Calculations with GFN1-xTB in tblite 0.8.0 were used to find the share of P replaced by N at which the lattice parameter a of BP (zinc blende) is 4.3471 Å, within 0.0500 Å. The setting can only take the values 0, 25, 50, 75 and 100 %.

First run, at 0 %: 4.5748 Å.

Result of the first run is too high, and it was taken at the outermost setting. The search therefore continues on the only side left, with 25 %, giving 4.3569 Å.

That is close enough to 4.3471 Å to be within the tolerance, so no further runs are needed.